Which of 11 crystals that contain chlorine has a minimum direct gap of 3.7 eV, within 0.2 eV? I calculated the minimum direct gap with PBEsol+D3(BJ) in GPAW, one candidate at a time. The structures used here were relaxed beforehand with r2SCAN+D3(BJ). Below, each candidate is listed with its known mean atomic mass.

| candidate | mean atomic mass (u) |
|---|---|
| SbI3Cl8 (P-1) | 66 |
| CuBiSCl2 (Cmcm) | 75 |
| Mg3Bi2S2Cl8 (C2/m) | 56 |
| BiCl (C2/m) | 122 |
| SiPCl (Cc) | 32 |
| CaMg2Cl6 (C2/m) | 33 |
| LiBiSCl2 (Cmcm) | 64 |
| BeCl2 (Ibam) | 27 |
| TeCl4 (I4_1/amd) | 54 |
| CuBiSeCl2 (Cmcm) | 84 |
| Hg3Bi2S2Cl8 (C2/m) | 91 |

For crystals that contain chlorine, earlier results indicate that a higher mean atomic mass mostly goes with a smaller value of minimum direct gap, and I chose the candidates with this in mind. My first calculation was for BeCl2. The result is 6.7 eV. The result lies above the target, so the next candidate was SbI3Cl8, with a higher mean atomic mass of 66 u. Its result is 1.1 eV. A straight line through the last two results puts the target at a mean atomic mass of about 48 u. Of the remaining candidates, TeCl4 comes nearest, at 54 u. It gives 2.9 eV. Since the result is too low, the next candidate has a lower mean atomic mass. I chose CaMg2Cl6 (33 u), which gives 4.9 eV. I made four runs in total and did not find the crystal I was looking for. By the rule behind the search and the values obtained, its mean atomic mass should lie between 33 u and 54 u. None of the candidates left untried falls in that window. The nearest value came from TeCl4, with 2.9 eV.